We search 11 crystals that contain tungsten for a net spin moment per atom of 0.282 μB, within 0.040 μB, using r2SCAN calculations in GPAW, one candidate after another. From earlier calculations, the mean nearest-neighbour distance is already known for each candidate:

```
candidate   structure  mean nearest-neighbour distance (Å)
Sr2NiWO6        Fm-3m                               2.0992
TiCo4W           R-3m                               2.4787
In3WMo2O12       C2/m                               1.9748
TiV3W8          P-4m2                               2.7476
Co12W            Im-3                               2.4037
Ca2CoWO6        Fm-3m                               2.0823
TiAl3Co3W        R-3m                               2.6214
CrWO6          P4/mmm                               1.8263
CoPdPtW          Pmmm                               2.6956
Sr2MnWO6        Fm-3m                               2.1204
BaCaCoWO6       F-43m                               2.1128
```

Earlier results for crystals that contain tungsten show that those with a larger mean nearest-neighbour distance mostly have a larger net spin moment per atom, and this guides the choice.

Starting with Co12W, the result is 1.513 μB. With the value above the target, CrWO6 is chosen for its smaller mean nearest-neighbour distance of 1.8263 Å. It yields 0.000 μB. Taking a straight line through the last two points, the target falls at a mean nearest-neighbour distance of about 1.9339 Å. Nearest among the rest is In3WMo2O12 at 1.9748 Å, giving 0.056 μB. Since the result is too low, we pick a crystal with a larger mean nearest-neighbour distance, namely Sr2MnWO6 (2.1204 Å), and get 0.500 μB. Drawing a straight line through the last two results gives a mean nearest-neighbour distance of about 2.0489 Å. The closest remaining candidate is Ca2CoWO6, at 2.0823 Å, which gives 0.300 μB. That is within the tolerance, so this crystal is the answer, found after five runs.